**Search among sheets that contain bismuth for a specified ionisation energy**

Question: which of 10 sheets that contain bismuth has an ionisation energy of 5.18 eV, within 0.06 eV? The ionisation energy is calculated for one candidate at a time with PBE+D3(BJ) in VASP. Earlier calculations give the band gap for every candidate, as listed below.

```
candidate                     form  band gap (eV)
Bi2TeSe2   turned 180°, Se over Se           0.92
MnBiSbTe4             single layer           0.42
Bi2Se3     turned 180°, Se over Se           0.70
BiSbBr6                   2 layers           2.49
BiIO                      2 layers           1.58
Bi2S3           parallel, S over S           0.99
Bi2Te3                    3 layers           0.46
Bi4Te3Se3             single layer           0.97
LaBiS2O                   2 layers           0.66
ScBiS3                single layer           2.13
```

As earlier results for sheets that contain bismuth show, a larger band gap usually means a higher ionisation energy. Candidates are chosen with this in mind. The first candidate is MnBiSbTe4, and its ionisation energy comes out as 4.46 eV. Since the result falls short, Bi4Te3Se3 is chosen for its larger band gap of 0.97 eV. Result: 5.58 eV. A straight line through the last two results puts the target at a band gap of about 0.77 eV. Of the remaining candidates, Bi2Se3 comes nearest (0.70 eV), and it gives 5.70 eV. Contrary to the trend, Bi2Se3 moves the result away from the target. The search proceeds with band gap as a rough guide only. Next, Bi2Te3, picked for its smaller band gap of 0.46 eV because the last value was too high. It returns 4.92 eV. Drawing a straight line through the last two points places the target near a band gap of 0.54 eV. LaBiS2O (0.66 eV) is nearest among those left and gives 5.15 eV. The crystal meets the requirement, so no further candidates are checked. Total: five runs.